Search of crystals that contain oxygen for a given Debye temperature

Target: Debye temperature of 368 K, tolerance 10 K, among 8 crystals that contain oxygen. Debye temperature is computed per candidate, using AM05+U in VASP 6.6.1. For each candidate, volume per atom is already known from earlier calculations:

```
candidate   structure  volume per atom (Å³)
GaInCu2O4       P-3m1                 12.32
BaSrTiSnO6      F-43m                 13.14
SiO2         P4_2/mnm                  7.87
TiO2         P4_2/mnm                 10.79
Sr3NiO4         Pm-3m                 15.38
GeO2         P4_2/mnm                  9.62
ScGaCu2O4       P-3m1                 11.80
SnO2         P4_2/mnm                 12.24
```

The choice follows a trend seen before in crystals that contain oxygen. A larger volume per atom there mostly means a lower Debye temperature.

Run 1, ScGaCu2O4: 438 K.

Result too high. Next candidate SnO2, volume per atom 12.24 Å³, larger than before. Result 524 K.

SnO2 breaks the rule of thumb. Other factors besides volume per atom matter here. Result too high. Next candidate GaInCu2O4, volume per atom 12.32 Å³, larger than before. Result 370 K.

Match found after three runs: this is the crystal that was sought.